The volume per atom of Pt2Ir2WMo3 (Pmm2) is calculated at several values of strain along [010] under uniaxial stress with PBEsol in VASP 6.6.1, until it reaches 14.914 Å³ to within 0.010 Å³. The settings open to calculation are limited to 0, +1.2, +2.4 and +3.6 %.

A first run at 0 % yields 14.732 Å³. At this stage the result is too low. It is known that stretching a crystal usually gives it more volume, so the search moved to +1.2 %, which gave 14.826 Å³. A straight line through the last two runs reaches the target at about +2.3 %. The nearest available setting is +2.4 %, which gives 14.916 Å³. That is close enough to the target of 14.914 Å³, and the search stops after three runs.